## Band gap among crystals that contain nitrogen

The question addressed here is which of 11 crystals that contain nitrogen has a band gap of 2.8 eV, within 0.1 eV. The band gap is calculated for one candidate at a time with r2SCAN in VASP. The atomic positions and cell shapes were taken from earlier relaxations carried out with PBE.

For all candidates, the mean atomic mass is available beforehand and appears in the table that follows.

| candidate | mean atomic mass (u) |
|---|---|
| YSc2AlN4 (I4/mmm) | 32.7 |
| TaW4CN4 (P-6m2) | 98.4 |
| Hf2TiCrN4 (P-3m1) | 64.1 |
| Al3InN4 (C2/m) | 31.5 |
| YGaIn2N4 (Cm) | 55.5 |
| Al5GaAs2N4 (P3m1) | 34.2 |
| W5Mo3N8 (P-3m1) | 82.4 |
| Hf2GeN4 (P2_1/m) | 69.4 |
| Sc6AlInN8 (Pmmm) | 32.7 |
| TiSiN2O (Cc) | 24.0 |
| HfTiN2 (Pmmn) | 63.6 |

The choice of candidates rests on earlier findings for crystals that contain nitrogen, according to which their mean atomic masses and band gaps mostly vary in opposite directions. The search begins with TaW4CN4, for which the calculation gives 0.0 eV. Since the value falls short of the target, the search turns to a crystal with a lower mean atomic mass, namely YGaIn2N4 (55.5 u). The result is 0.7 eV. This result is too low, so a crystal with a lower mean atomic mass is taken next: TiSiN2O, whose mean atomic mass is 24.0 u. It gives 2.8 eV. At 2.8 eV, the value obtained for TiSiN2O meets the target, and the search concludes after three runs.